The aim of this part of the work was to locate the thickness of a film with (100) faces for which the surface energy of IrO2 (rutile) equals 1.75 J/m² within a tolerance of 0.01 J/m². The calculations were carried out with MACE-MPA-0 in MACE. Since runs are possible only at 4.5, 6.7, 9 and 11.2 Å, the answer is restricted to these values.

The search started from 6.7 Å, which gives a value of 1.70 J/m². Being too low, this result called for a second run to establish the direction of change. At 11.2 Å, we obtain 1.75 J/m². This value lies within the tolerance, so the search was complete after two runs.